Which pressure gives HgO (C2/c) the wanted maximum zone-centre phonon frequency without LO shift

For HgO (C2/c), the pressure is varied until the maximum zone-centre phonon frequency without LO shift comes within 1.0 cm⁻¹ of 493.8 cm⁻¹. All runs use rVV10 in VASP. No setting other than 0, 1.5, 3, 4.5 and 6 GPa is open for a run.

At 4.5 GPa, the first result is 487.7 cm⁻¹. The result is too low. With only one point, the direction is unknown. A second run at 1.5 GPa gives 499.7 cm⁻¹. The next setting comes from a straight line through the last two runs, which gives about 3.0 GPa. The nearest available choice is 3 GPa. The run there gives 493.5 cm⁻¹. The result meets the target within the tolerance. No further runs are needed.